Here is how I found the pressure at which In (I4/mmm) has a change in volume per atom of −4.938 %, to within 0.300 %. All runs were done with PBE in VASP 6.6.1. Bear in mind that the calculations can be set up at 1, 2, 3 and 4 GPa and at no other settings.

The first setting was 3 GPa, with a result of −6.748 %. Since the result was too low and one point alone gives no direction, I added a run at 2 GPa, which came out at −4.779 %. Since this lies within the tolerance, the search was complete after two runs. Interpolating between the runs, exactly −4.938 % would be reached at about 2.08 GPa.